The mean nearest-neighbour distance of GaIn2SbAs2 (Cm) is to be brought to 2.562 Å, within 0.001 Å, by adjusting the biaxial strain in the (100) plane. All runs use PBEsol in VASP 6.6.1. The runs were restricted to -0.8, 0, +0.8 and +1.6 %, and no other settings can be evaluated.

A first calculation is made at 0 %, with the result 2.559 Å. At this stage the result is too low. It is known that stretching a crystal usually moves its atoms apart. The search therefore moves to +0.8 %, where the value is 2.566 Å. Between 0 % and +0.8 %, two neighbouring settings, the result passes through the target of 2.562 Å. Neither setting, however, gives a value within the tolerance, so the search finds no match. The nearest value is 2.559 Å, obtained with 0 %. Interpolating linearly gives an estimate of about +0.34 % for the target.